### Finding the biaxial strain in the (010) plane that gives HfTiO4 (C2/m) the volume per atom we want

Our task is to find the biaxial strain in the (010) plane at which HfTiO4 (C2/m) has a volume per atom of 13.279 Å³, within 0.020 Å³. We shall do this by running PBE calculations in the unnamed plane-wave code. You cannot pick any setting you like, though. A run can be carried out at 0, +1, +2 and +3 % only.

A first run at 0 % returns 13.114 Å³.

At the moment the value is too low. It helps to recall that stretching a crystal usually gives it more volume. Following this, we choose +2 %, and the result is 13.414 Å³.

A linear estimate from the last two runs points to about +1.1 %. The nearest setting we can use is +1 %, and it gives 13.268 Å³.

This is near enough to 13.279 Å³, so we stop after three runs.